Selecting from crystals that contain aluminium by effective electron mass

The effective electron mass is to be 2.65 mₑ, within 0.03 mₑ, for one of 13 crystals that contain aluminium. Candidates are calculated singly with RPBE, using GPAW 26.7.0. For reference, earlier calculations provide the band gap of every candidate:

\begin{tabular}{lr}
\hline
candidate & band gap (eV) \\
\hline
YScAl2O6 (R32) & 3.99 \\
AlGa2As2P (Imm2) & 0.97 \\
Al2InSbP2 (I-4m2) & 0.90 \\
ZrAlAg2BO6 (R3m) & 1.00 \\
Al5GaAs3P3 (Pmm2) & 1.40 \\
AlGaIn2O6 (P-6m2) & 1.50 \\
Al3As2P (P3m1) & 1.54 \\
LaLuAl2O6 (Fm-3m) & 3.31 \\
Al2AsP (Ima2) & 1.41 \\
Al2AsP (F-43m) & 1.58 \\
LaScAl2O6 (Fm-3m) & 1.74 \\
Al4SbAs2P (Pm) & 0.87 \\
Al5InP6 (P3m1) & 1.28 \\
\hline
\end{tabular}

Among crystals that contain aluminium, a larger band gap has mostly gone with a larger effective electron mass in earlier results, and we use this to choose. Candidate 1 is Al5InP6, with an effective electron mass of 0.36 mₑ. The value is too low. Moving to a larger band gap, YScAl2O6 (3.99 eV) gives 2.66 mₑ. That is close enough to the target, so this crystal is the answer.